The aim is to find the biaxial strain in the (0001) plane at which the minimum direct gap of Li6TeO6 (R-3) equals 5.07 eV to within 0.01 eV. Calculations were performed with HSE06@PBE in GPAW. Atomic positions and cell parameters were taken from earlier relaxations with PBE. Within this data set, the setting takes the values 0, +1.2, +2.4 and +3.6 % only.

The search starts at 0 %, with a result of 5.15 eV. A value that is too high at the very end of the range leaves only the settings on one side to be tried, and the search accordingly moved to +1.2 %, where the result was 5.07 eV. This meets the target within the tolerance, so the search terminates.